Tuning the lattice parameter c of Hf2Ti2AlN3 (P-3m1) through the pressure

The question was which pressure brings the lattice parameter c of Hf2Ti2AlN3 (P-3m1) to 23.9864 Å, give or take 0.0400 Å. I answered it with PET-OMat-S runs in UPET. The calculations can only be done at 0, 4, 8 and 16 GPa, so those are the values to pick from.

First I tried 0 GPa. The result was 24.0833 Å. The value so far is too high. We know that pressure usually shortens the lattice parameters. So I tried 8 GPa next. It gives 23.7502 Å. A linear estimate from the last two runs puts the target near 2.3 GPa. I used 4 GPa, the closest setting available. The result was 23.9061 Å. I could not reach 23.9864 Å. The neighbouring settings 0 GPa and 4 GPa bracket it, but both results are outside the tolerance. 4 GPa is closest, with 23.9061 Å. A straight line between them crosses the target near 2.2 GPa.

Here are all the runs, in the order I made them.

\begin{tabular}{lr}
\hline
pressure (GPa) & c (Å) \\
\hline
0 & 24.0833 \\
8 & 23.7502 \\
4 & 23.9061 \\
\hline
\end{tabular}